### Finding the share of In replaced by Al that gives GaInSb2 (P3m1) the density I want

To find the share of In replaced by Al at which GaInSb2 (P3m1) has a density of 5.19 g/cm³ (within 0.04 g/cm³), I ran a series of PBEsol calculations with the unnamed plane-wave code. Only 0, 33.3, 66.7 and 100 % are available as settings for the runs.

Starting at 100 %, the calculation yields 4.90 g/cm³. The first run used the setting at the very end of the range, and its result was too low, so the search continued with the settings on the only side left, beginning with 33.3 %. It gave 5.41 g/cm³. Following a linear estimate based on the last two runs, the target lies near 62 %. The nearest available choice, 66.7 %, gives 5.17 g/cm³. That meets the target within the tolerance, so we can stop here.